The search covers 10 crystals that contain indium, of which one with a formation energy of -0.52 eV/atom, to within 0.05 eV/atom, is required. Each candidate is calculated individually with PBE in the unnamed code. Previous calculations supply the following values of the mean nearest-neighbour distance for the candidates.

```
candidate	mean nearest-neighbour distance (Å)
ScAlInN3 (Cc)	1.9868
InHO2 (Pmn2_1)	1.4474
AlGaIn3P3N2 (Cm)	2.1811
TiNbInC (P-6m2)	2.3726
In2O3 (C2/m)	2.0882
Al7InAs2P6 (C2)	2.4101
In3CuAu2PdSn (Pmm2)	2.7952
GaInSbN (P222_1)	2.2986
In2CuAg4Au (Pmm2)	2.8941
GaIn4Bi3As2 (I-4m2)	2.7875
```

For crystals that contain indium, earlier results suggest that a larger mean nearest-neighbour distance usually accompanies a higher formation energy, and the candidates are chosen with this in mind.

1. The search begins with In2O3, whose formation energy is calculated to be -1.47 eV/atom.
2. This result is too low, so a crystal with a larger mean nearest-neighbour distance is taken next: In3CuAu2PdSn, with a mean nearest-neighbour distance of 2.7952 Å. It gives -0.21 eV/atom.
3. A straight line through the last two results places the target at a mean nearest-neighbour distance of about 2.6213 Å. Of the remaining candidates, GaIn4Bi3As2 comes closest, with 2.7875 Å, and gives -0.05 eV/atom.
4. Against the expected tendency, GaIn4Bi3As2 lies further from the target than before. The mean nearest-neighbour distance evidently does not determine the outcome on its own, and the search proceeds. To lower the result, the search moves to a smaller mean nearest-neighbour distance, selecting Al7InAs2P6 (2.4101 Å). The value obtained is -0.54 eV/atom.

The result matches the target of -0.52 eV/atom, so this crystal is the one sought.